### Finding the biaxial strain in the (111) plane at which ZnCu (CsCl type) reaches a chosen density

Using VASP with PBEsol, several runs were made to find the biaxial strain in the (111) plane at which ZnCu (CsCl type) has a density of 8.476 g/cm³, allowing a difference of 0.020 g/cm³. No settings other than -1.5, -0.75, 0, +0.75 and +1.5 % can be used in the calculations.

The search starts at 0 %, where the result is 8.659 g/cm³. At this stage the value is too high. Since stretching a crystal usually lowers its density, the search moved to +0.75 %, and the calculation there gave 8.572 g/cm³.

A straight line through the last two runs reaches the target at about +1.58 %. The nearest setting available is +1.5 %, which gives 8.477 g/cm³. This is within the tolerance of the target, so the search ends here.